This search asks at which biaxial strain in the (001) plane AlN (rock salt) reaches a mean nearest-neighbour distance of 2.011 Å, within 0.004 Å. UPET 0.3.1 with PET-OMat-S supplies the values. Only the settings -3.6, -2.4, -1.2 and 0 % are available for a run, and the search stays within them.

A first run at 0 % returns 2.034 Å. At this point the value is too high. The next run uses -2.4 %, because stretching a crystal usually moves its atoms apart, and it gives 1.985 Å. A linear estimate gives about -1.1 %. Since -1.2 % is the nearest available setting, we run it and get 2.010 Å. The search ends after three runs, at -1.2 %, where the value of 2.010 Å meets the target of 2.011 Å.